**The biaxial strain in the (010) plane at which NiPtGe (Pm) reaches a desired in-plane stress**

At which biaxial strain in the (010) plane does the in-plane stress of NiPtGe (Pm) reach 0.71 GPa, within 0.10 GPa? Calculations with PET-OMat-S in UPET 0.3.1 answer this. Each candidate setting must come from this list: -1.6, -0.8, +0.8 and +1.6 %.

We start at -1.6 % and obtain -1.76 GPa. The current value is too low. It is known that more stretching needs more tensile stress, so the search shifts to -0.8 % and finds -0.79 GPa. Drawing a straight line through the two latest points puts the target near +0.44 %. At +0.8 %, the nearest setting we can use, the value is 0.71 GPa. The value falls inside the tolerance around the target, which ends the search after three runs.